The task is to find, among 11 crystals of space group Fm-3m, a crystal with a density of states near the Fermi level of 0.32 states/eV per atom, to within 0.03 states/eV per atom, calculating one candidate at a time with PBE in FLEUR. The geometries used here come from an earlier relaxation with PBEsol. Here is the mean atomic mass for each candidate, known before we start:

```
candidate,mean atomic mass (u)
MnFePt6,160.16
Li3Ge,23.36
CrNi3,57.02
MnFePd6,93.66
TiZn3,61.00
V2SnPbO6,52.38
Sr2FeCoO6,38.60
Mn3Ga,58.63
LaMg3,52.96
MnNi6Pt,75.27
MnFeNi6,57.87
```

Earlier results for crystals of space group Fm-3m show that a higher mean atomic mass mostly goes with a higher density of states near the Fermi level, and we use that to pick the next candidate.

The first candidate is Mn3Ga, with a density of states near the Fermi level of 1.23 states/eV per atom. The value lies above the target. A crystal with a lower mean atomic mass should help, so Sr2FeCoO6 (38.60 u) is next, giving 0.42 states/eV per atom. A straight line through the last two results puts the target at a mean atomic mass of about 36.13 u. Among the candidates left, Li3Ge comes nearest with 23.36 u, and it gives 0.33 states/eV per atom. So the search stops here, since this crystal is the one we were after, found after three runs.